The question was which of these 8 crystals of two elements has a shortest interatomic distance of 3.162 Å, give or take 0.030 Å. I ran the candidates one by one with PBE+D3(BJ) in the unnamed code.

The table lists the mean atomic mass of each candidate. These values were known beforehand.

```
candidate	mean atomic mass (u)
Tl2S (P-3m1)	146.94
GeS2 (2H-MoS2 type)	45.58
BaH2 (P-3m1)	46.45
SiS2 (2H-MoS2 type)	30.74
LaI3 (Cmcm)	129.90
TiS2 (CdI2 type)	37.33
TaO2 (CdI2 type)	70.98
GeS (GeS type)	52.34
```

Earlier results for crystals of two elements show that those with a higher mean atomic mass mostly have a larger shortest interatomic distance. I used that to pick the next candidate. I started with GeS, which gave 2.462 Å. The result was below the target. So I went to a higher mean atomic mass and chose LaI3 (129.90 u). That gave 3.181 Å. This one fits, so I stopped here.